Our task is to find, among 13 crystals of space group P3m1, a crystal whose Debye temperature is 143.8 K, within 20.0 K. We use PET-MAD-S 1.6 in UPET and calculate one candidate after another. The table below lists the mean nearest-neighbour distance for each candidate, taken from earlier calculations.

| candidate | mean nearest-neighbour distance (Å) |
|---|---|
| AlGa2Sb2P | 2.510 |
| K3NaAu8 | 2.986 |
| MgZnHgTe3 | 2.735 |
| Nb2Mo2CN3 | 2.178 |
| ZrTa5CN5 | 2.196 |
| TiNb2MoN4 | 2.178 |
| HfMoSi | 2.527 |
| MgZn6HgS8 | 2.358 |
| AuPdSnBi | 2.776 |
| Mg3Hg3Te4Se2 | 2.732 |
| Zn2HgS3 | 2.378 |
| SiSnC | 2.105 |
| NbMoCN | 2.187 |

We can use a trend seen in earlier results for crystals of space group P3m1. Those with a larger mean nearest-neighbour distance mostly have a lower Debye temperature, which tells us where to look. Our first candidate, MgZn6HgS8, gives 303.1 K. Too high. So we look for a larger mean nearest-neighbour distance and choose HfMoSi, at 2.527 Å. Its result is 308.8 K. Here the rule of thumb fails, since HfMoSi gives a value further from the target. The mean nearest-neighbour distance is not all that matters, so we keep searching. We are above the target, which points to a larger mean nearest-neighbour distance. The next candidate is Mg3Hg3Te4Se2, with a mean nearest-neighbour distance of 2.732 Å, and it gives 161.5 K. This is the one we were after, with the target of 143.8 K met, and the search ends after three runs.